# Biaxial strain in the (100) plane as a handle on the density of VCoSi (Pnma)

The task is to find the biaxial strain in the (100) plane that brings the density of VCoSi (Pnma) to 6.557 g/cm³, within 0.010 g/cm³, using PBE in VASP. Our options for the calculation are -3, -2, -1 and 0 %. Any answer has to be one of these.

First we try 0 %, which gives 6.344 g/cm³. So far the result is too low. We know that stretching a crystal usually lowers its density. That points us to -1 %, which comes out at 6.417 g/cm³.

Put a straight line through the last two results and it crosses the target around -2.9 %. The closest setting on offer is -3 %, which gives 6.564 g/cm³. Here the result is inside the tolerance, and the search is done after three runs.

Here are all the runs from above, listed in the order they were done.

| strain (%) | density (g/cm³) |
|---|---|
| 0 | 6.344 |
| -1 | 6.417 |
| -3 | 6.564 |